Finding the pressure that gives ZnTe (zinc blende) the minimum direct gap we want

The question here is simple: which pressure gives ZnTe (zinc blende) a minimum direct gap of 1.185 eV, to within 0.020 eV? We answer it step by step with PBE calculations in VASP 6.6.1. Each calculation has to use one of the settings listed here: 0, 1, 2 and 4 GPa.

At 4 GPa, the first run comes out at 1.437 eV.

Our first run sat at one end of the range of settings, and the value it gave was too high. The only way forward is towards the other end, so we try 2 GPa next and obtain 1.266 eV.

If we draw a straight line through the last two results, it meets the target at roughly 1.1 GPa. We therefore run at 1 GPa, the closest available setting, and get 1.173 eV.

This is near enough to 1.185 eV, so we stop after three runs.